Finding the biaxial strain in the (0001) plane that gives SnSeS (P3m1) a desired band gap

Calculations with r2SCAN+rVV10 in VASP are used to determine the biaxial strain in the (0001) plane at which SnSeS (P3m1) reaches a band gap of 0.702 eV, allowing a deviation of 0.005 eV. Structural relaxation had been performed earlier with PBE+D3(BJ), and the resulting crystal structures were used as they were. Calculations are available only at -1.6, -0.8, 0, +0.8 and +1.6 %, so the answer can be given only in terms of these settings.

The first run, at 0 %, gives 0.644 eV.

With the value too low and only one point available, it is unclear which way the setting should move, so a further run is made at -0.8 %, where the result is 0.591 eV.

From a straight line through the last two results, the target should be reached at about +0.88 %, and the run at the nearest available setting, +0.8 %, yields 0.693 eV.

Since the step moved towards the target but did not reach it, the next run goes further in the same direction, to +1.6 %, and returns 0.717 eV.

At this point the search stops without success. The results for +0.8 % and +1.6 % enclose the target of 0.702 eV, yet these neighbouring settings both miss the tolerance. Of the two, +0.8 % comes closest with 0.693 eV, and a linear estimate between them puts the target at approximately +1.10 %.